Adjusting biaxial strain in the (001) plane to reach a target volume per atom in TiH (P4_2/mmc)

The aim is to find the biaxial strain in the (001) plane at which the volume per atom of TiH (P4_2/mmc) reaches 9.893 Å³, within 0.030 Å³, using PBEsol calculations in VASP. Runs are possible only at the following settings: -2.4, -1.2, 0, +1.2 and +2.4 %.

Starting at 0 %, the calculation gives 9.669 Å³.

The value so far is too low. Because stretching a crystal usually gives it more volume, the next run uses +2.4 %, which gives 9.913 Å³.

After two runs, +2.4 % gives 9.913 Å³, which is close enough to 9.893 Å³.

For exactly 9.893 Å³, the interpolated setting is about +2.20 %.